### Tuning the minimum direct gap of TaNbO5 (Pmn2_1) through the strain along [010] under uniaxial stress

The question is at which strain along [010] under uniaxial stress the minimum direct gap of TaNbO5 (Pmn2_1) reaches 2.640 eV, within 0.010 eV. It is answered by LDA calculations in VASP. The runs are restricted to -1, -0.5, 0, +0.5 and +1 %.

First, 0 % is tried. This gives 2.572 eV. The value is too low. Since the direction is not yet known, -1 % is tried next, and 2.437 eV is obtained. A straight line through the last two runs reaches the target at about +0.50 %. The nearest available setting, +0.5 %, gives 2.638 eV. The result lies close enough to the target, and no further runs are needed. In total, three runs were made.